**Finding the biaxial strain in the (0001) plane that gives AlGa3O6 (R3) the wanted volume per atom**

This part looks for the biaxial strain in the (0001) plane that gives AlGa3O6 (R3) a volume per atom of 9.45 Å³, within 0.02 Å³. All runs use r2SCAN in the unnamed plane-wave code. We can only run the calculation at -0.8, 0, +0.8 and +1.6 %.

The starting point is 0 %, with a result of 9.34 Å³. The value so far is too low. Since stretching a crystal usually gives it more volume, the next setting to try is +0.8 %, which gave 9.45 Å³. That is within the tolerance, so the search stops here.